The aim is to find the strain along [11-20] under uniaxial stress that brings the transverse strain of Zr4ZnGeC2 (P-6m2) to 0.299 %, within 0.070 %. Each run is a PBE calculation in VASP. For reference, the available settings are -2.4, -1.2, +1.2 and +2.4 %, and no others.

A first run is made at +1.2 %. The result is −0.332 %. It is known that a crystal that is stretched in one direction usually shrinks across it. With the current value too low, the next setting to try is −1.2 %, which yields 0.344 %. The result meets the target within the tolerance, which ends the search after two runs.